The longitudinal speed of sound of Zn3Be2O5 (Imm2) depends on the share of Zn replaced by Mg. The aim is a value of 6.84 km/s, within 0.07 km/s. The runs use MACE-MPA-0+D3(BJ) in MACE. Calculations are available only at 0, 33.3, 66.7 and 100 %.

The search starts at 100 %. The result is 8.21 km/s.
The first run used an extreme setting. Its value was too high. Only settings on one side remain. The next run uses 33.3 %. It gives 7.23 km/s.
The straight line through the last two points gives 7 %. The nearest possible setting is 0 %. There the value is 6.85 km/s.
The tolerance is met. The search took three runs in total.